The task is to find the strain along [1-100] under uniaxial stress at which Nb2MoN3 (P-6m2) has a density of 8.63 g/cm³, within 0.01 g/cm³, using r2SCAN calculations in VASP. The calculations can only be run at a fixed set of settings: -3, -1.5, 0, +1.5 and +3 %.

The first run, at 0 %, gives 8.57 g/cm³.

It is well established that stretching a crystal usually lowers its density. Given that the current value is too low, -1.5 % is the natural next choice, and it yields 8.63 g/cm³. That is within the tolerance, so the search ends after two runs.